### Candidates among films with (0001) faces for a set surface energy

Which of 10 films with (0001) faces has a surface energy of 2.414 J/m², within 0.060 J/m²? The surface energy is calculated for one candidate at a time with LDA in CP2K 2026.2. Earlier calculations give the mean nearest-neighbour distance of each candidate:

| candidate | crystal structure | film | mean nearest-neighbour distance (Å) |
|---|---|---|---|
| Ni3Sn(0001) | P6_3/mmc | 8.4 Å | 2.47 |
| MgSnO3(0001) | R-3 | 18.8 Å | 2.00 |
| Y2O3(0001) | R-3c | 7.5 Å | 2.13 |
| La2O3(0001) | P-3m1 | 12.1 Å | 2.40 |
| B6P(0001) | R-3m | 7.9 Å | 1.71 |
| AlCoO3(0001) | R-3 | 8.6 Å | 1.80 |
| Ge3N4(0001) | P6_3/m | 7.7 Å | 1.77 |
| Zr(0001) | hcp | 10.2 Å | 3.01 |
| In(0001) | P6_3/mmc | 13.6 Å | 3.25 |
| Sc(0001) | hcp | 20.3 Å | 3.09 |

In earlier results on films with (0001) faces, the surface energy was mostly lower for those with a larger mean nearest-neighbour distance. This trend guides the choice.

For AlCoO3(0001), the first candidate, the calculated surface energy is 1.854 J/m². The value is too low. Moving to a smaller mean nearest-neighbour distance, we take B6P(0001), whose mean nearest-neighbour distance is 1.71 Å, and obtain 3.184 J/m². To bring the value down, the next choice has a larger mean nearest-neighbour distance: Ge3N4(0001), with 1.77 Å, giving 2.442 J/m². This crystal is the one that was looked for, so the search ends after three runs.